## Finding the biaxial strain in the (0001) plane that gives CuH (wurtzite) the in-plane stress we want

We run VASP 6.6.1 with PBEsol on CuH (wurtzite) and change the biaxial strain in the (0001) plane until the in-plane stress lands on -2.8 GPa, within 0.4 GPa. The settings we can actually compute are -2.4, -1.2, +1.2 and +2.4 %, and that is the full list.

We start at -2.4 % and get -4.0 GPa. Right now we are too low. Here the physics helps: more stretching needs more tensile stress. That points us to +1.2 %, which gives 1.7 GPa.

A straight line through our last two results says about -1.6 %. We pick -1.2 %, the setting nearest to it, and get -1.8 GPa. No setting does the job. The neighbours -2.4 % and -1.2 % bracket -2.8 GPa, but both miss the tolerance. Of the two, -1.2 % gets nearest, with -1.8 GPa. Interpolating linearly between them, we would hit -2.8 GPa at about -1.7 %.